At which biaxial strain in its plane does the mean nearest-neighbour distance of WMoS4 (single layer) come to 2.4091 Å, within 0.0020 Å? We answered this with Stillinger-Weber calculations in LAMMPS 22 Jul 2025. Only 0, +1, +2 and +4 % are available as settings for the runs.

A first calculation at 0 % yields 2.3838 Å. The current result is too low. Because stretching a crystal usually moves its atoms apart, the search moved to +1 %, which gave 2.3963 Å.

The linear estimate is +2.0 %. The nearest setting we can use is +2 %. It gives 2.4086 Å. The target was 2.4091 Å, and this result is within the tolerance. The search ended after three runs.